# Finding the biaxial strain in the (001) plane that gives MgO (rock salt) the wanted minimum direct gap

So here's the problem: for MgO (rock salt), what biaxial strain in the (001) plane gives a minimum direct gap of 4.459 eV, to within 0.020 eV? We'll work it out with PBEsol calculations in GPAW. We took the structures as relaxed with PBE and then ran the calculations on them. We can only run the calculation at a fixed set of settings, namely -1.2, 0, +1.2 and +2.4 %.

Starting at +2.4 %, the result is 4.014 eV. So the opening run was at the edge of the range, and it gave too low a value. There is no room to go further out, which means every remaining candidate is on one side. We take 0 % next and get 4.345 eV. If we draw a straight line through the last two runs, it reaches the target at about −0.8 %. The nearest setting we can use is −1.2 %, and that gives 4.465 eV. That is within the tolerance, so the search ends here, after three runs.